**Tuning the density of Co2NiPtSi4 (Pm) through the biaxial strain in the (010) plane**

To find the biaxial strain in the (010) plane at which Co2NiPtSi4 (Pm) attains a density of 8.078 g/cm³, within 0.005 g/cm³, we performed a series of PBEsol calculations with VASP 6.6.1. Since runs are possible only at -1, 0, +1 and +2 %, the answer is restricted to these values.

At 0 %, the initial run gives 8.107 g/cm³.

It is known that stretching a crystal usually lowers its density. As the current result was too high, this pointed to +2 % as the next setting, and the run there gave 8.058 g/cm³.

From a linear estimate through the previous two runs, the target should lie at about +1.2 %. The closest setting that can be used is +1 %, and it gives 8.079 g/cm³.

The result is thus within the tolerance, and the search concluded after three runs in total.